From 8 films that contain gallium, a crystal with an ionisation energy of 5.552 eV, within 0.040 eV, is to be found. Candidates are calculated singly with HSEsol in the unnamed plane-wave code. The crystal structures were relaxed with PBEsol before these calculations.

The band gap of each candidate is known from earlier calculations and is listed below.

\begin{tabular}{lrrr}
\hline
candidate & crystal structure & film & band gap (eV) \\
\hline
Al2GaInN4(100) & I-4 & 11.4 Å & 1.03 \\
Ga4InAs5(11-20) & R3m & 8.1 Å & 1.57 \\
Ga4Sb2AsN(11-20) & – & 8 Å, N at the surface & 0.65 \\
Ga2InAs3(100) & Imm2 & 4.1 Å & 2.18 \\
GaIn2Sb2As(010) & Imm2 & 13.3 Å & 0.55 \\
GaAlN2(11-20) & R3m & 9.4 Å & 3.28 \\
Ga4Sb2AsP(11-20) & – & 8 Å, P at the surface & 1.35 \\
GaAlP2(11-20) & R3m & 11.6 Å & 1.77 \\
\hline
\end{tabular}

Among films that contain gallium, a larger band gap has mostly been found together with a higher ionisation energy in earlier calculations, and the search is guided accordingly.

First, Ga4Sb2AsN(11-20) is calculated. Its ionisation energy is 4.939 eV. Too low. A larger band gap is chosen next, that of Ga4InAs5(11-20) (1.57 eV), which yields 5.376 eV. From a straight line through the two latest results, a band gap of about 1.94 eV is expected. Of the remaining crystals, GaAlP2(11-20) (1.77 eV) is nearest, giving 6.038 eV. The search was ended without a match. From the results obtained and the rule applied in the search, the wanted crystal is expected to have a band gap between 1.57 eV and 1.77 eV, but none of the untried candidates falls in this range. The closest value was found for Ga4InAs5(11-20), at 5.376 eV.